The mean nearest-neighbour distance of NaF (rock salt) as a function of share of F replaced by H

The question is at which share of F replaced by H the mean nearest-neighbour distance of NaF (rock salt) reaches 2.341 Å, within 0.004 Å. Calculations with PBEsol in VASP answer it. Calculations are available only at 0, 25, 50, 75 and 100 %, so the answer must be chosen from these settings.

A first calculation at 0 % yields 2.314 Å.

The opening run, at the outermost setting, returned a value that is too low. The remaining candidates all lie on one side of it, so 25 % follows, with a result of 2.329 Å.

The last two points, joined by a straight line, meet the target at roughly 45 %. The closest available setting is 50 %, with a result of 2.343 Å.

This agrees with the target of 2.341 Å within the tolerance, so the search ends after three runs.